**The in-plane stress of NbCr2 (cubic Laves) as a function of biaxial strain in the (111) plane, and where it meets the target**

The question is at which biaxial strain in the (111) plane the in-plane stress of NbCr2 (cubic Laves) reaches 3.42 GPa, to within 0.70 GPa. We answer it by calculation with PBEsol in SIESTA. We should keep in mind that runs can only be made at the following settings: -2, -1, +1 and +2 %.

A first run at -1 % yields -3.45 GPa. The value so far is too low. Since more stretching needs more tensile stress, the next setting should lie on the side this indicates, and so we take +2 %, which gives 6.07 GPa.

A straight line through the last two runs reaches the target at about +1.2 %. The nearest available setting is +1 %, and it gives 3.21 GPa. With this the target of 3.42 GPa is reached within the tolerance, and the search ends after three runs.